# Finding the strain along [110] under uniaxial stress that gives La2MgGe2 (P4/mbm) the mean nearest-neighbour distance I want

The question is at which strain along [110] under uniaxial stress the mean nearest-neighbour distance of La2MgGe2 (P4/mbm) reaches 2.886 Å, within 0.001 Å, and PET-OMat-S calculations in UPET are used to find it. Runs are only possible at -3, -2, -1 and 0 %, so the answer has to come from one of those settings.

The search begins at 0 %, which gives 2.894 Å. At this point the result is too high. We know that stretching a crystal usually moves its atoms apart, so the search moves to -2 %, and that run gives 2.879 Å. From a straight line through the last two runs, the target should be met at around -1.1 %. The closest setting is -1 %, and it gives 2.886 Å. The result is within the tolerance, which ends the search after three runs.